Among 9 crystals of space group Amm2, we look for one whose bulk modulus equals 48.3 GPa within 5.0 GPa. The unnamed code calculates the bulk modulus at the PBE level for one candidate at a time.

Earlier calculations supply the mean nearest-neighbour distance for every candidate. The table collects these values.

| candidate | mean nearest-neighbour distance (Å) |
|---|---|
| Al4SbAs2P | 2.463 |
| W2Si3Ge | 2.627 |
| Ga4SbAsP2 | 2.449 |
| AlIn3Sb2P2 | 2.595 |
| Ba2TiSnO6 | 2.137 |
| MgZnCd2O4 | 2.040 |
| Ga4SbAs2P | 2.464 |
| TiPN3 | 1.709 |
| In4SbAs2P | 2.661 |

Among crystals of space group Amm2, those with a larger mean nearest-neighbour distance mostly have a lower bulk modulus, according to earlier results. We use this to choose the next candidate.

The first calculation, for TiPN3, returns a bulk modulus of 175.2 GPa.

The result exceeds the target. We move to a larger mean nearest-neighbour distance and take Ga4SbAsP2 (2.449 Å), which yields 61.6 GPa.

The linear estimate from the last two results points to a mean nearest-neighbour distance near 2.536 Å. We take AlIn3Sb2P2 (2.595 Å), the nearest of those left, and get 49.2 GPa.

This crystal meets the target of 48.3 GPa, so the search ends after three runs.